We looked for the shear strain between [100] and [010] at which Fe2Co2Ni3Pd (Pmm2) has a mean nearest-neighbour distance of 2.5118 Å, to within 0.0010 Å, using EAM in LAMMPS 22 Jul 2025. The possible settings were 0, +1.5, +3 and +4.5 %, and runs were restricted to these.

At +3 %, the first calculation gave 2.5073 Å. Too low. With only one point the direction was unclear, so we ran a second calculation at +1.5 %, which gave 2.5120 Å. This was close enough to 2.5118 Å, which ended the search after two runs. Between the runs, interpolation placed exactly 2.5118 Å at about +1.56 %.